Screening crystals that contain molybdenum for a target Young's modulus

Out of 13 crystals that contain molybdenum, I want one whose Young's modulus comes to 59.2 GPa within 0.9 GPa. The calculations use LDA in CP2K, and I do them for one candidate at a time. The candidates and their mean nearest-neighbour distances, taken from earlier calculations, are listed below.

\begin{tabular}{lr}
\hline
candidate & mean nearest-neighbour distance (Å) \\
\hline
MoTeSe (P-6m2) & 2.60 \\
MoSiGe (I4mm) & 2.60 \\
MoSeS (R3m) & 2.43 \\
TiMoS4 (P-6m2) & 2.39 \\
MoSnTe4 (P2/m) & 2.74 \\
Mo2TeSeS2 (R3m) & 2.47 \\
MoAsBr (R3m) & 2.54 \\
Mo2Te3Se (P-3m1) & 2.65 \\
Mo4Te7Se (P3m1) & 2.68 \\
MoTeSe (P6\_3mc) & 2.58 \\
Mo2Te3Se (P-6m2) & 2.66 \\
MoSe2 (P6\_3/mmc) & 2.51 \\
TiMoS4 (Cm) & 2.38 \\
\hline
\end{tabular}

Earlier results for crystals that contain molybdenum show that those with a larger mean nearest-neighbour distance mostly have a lower Young's modulus. This relation guides the choice among the candidates.

First run: Mo2Te3Se (P-6m2), giving 82.5 GPa. The value lies above the target, which points to a larger mean nearest-neighbour distance. The next candidate is Mo4Te7Se, with 2.68 Å, and it yields 80.2 GPa. Above the target, so next comes MoSnTe4, whose mean nearest-neighbour distance is larger at 2.74 Å. It gives 58.9 GPa. This is the crystal I was looking for, so the search ends here.